Target: a change in volume per atom of 1.1 %, within 0.1 %, among 9 barium-doped crystals. Candidates are calculated one at a time with PBEsol in GPAW 26.7.0. For each candidate, the distance to the site's neighbours is already available from earlier calculations. Values are listed below.

```
candidate  crystal structure                      defect  mean distance to neighbours (Å)
Sr3CaSe4               Pm-3m  Ba-doped, cell of 32 atoms                           3.1475
RbI                CsCl type  Ba-doped, cell of 32 atoms                           3.6441
KLiTe                 P4/nmm  Ba-doped, cell of 24 atoms                           3.5192
PbF2                fluorite  Ba-doped, cell of 24 atoms                           2.6315
SrB6                   Pm-3m  Ba-doped, cell of 56 atoms                           3.0886
SrAl4                 I4/mmm  Ba-doped, cell of 25 atoms                           3.4952
K4ZnP2                  R-3m  Ba-doped, cell of 28 atoms                           3.6347
KMgH3       cubic perovskite  Ba-doped, cell of 40 atoms                           2.7560
Sr                       fcc  Ba-doped, cell of 27 atoms                           4.2168
```

For barium-doped crystals, earlier results indicate that changes in volume per atom mostly fall as distances to the site's neighbours rise. Candidates are chosen accordingly. Starting with Ba-doped K4ZnP2, the calculation gives 0.1 %. That is too low. Next comes a crystal with a smaller distance to the site's neighbours: Ba-doped Sr3CaSe4, at 3.1475 Å. It gives 1.3 %. A candidate with a larger distance to the site's neighbours should bring the value down. The next one is Ba-doped SrAl4, whose distance to the site's neighbours is 3.4952 Å, and it gives 1.1 %. This crystal matches the target of 1.1 %. The search ends after three runs.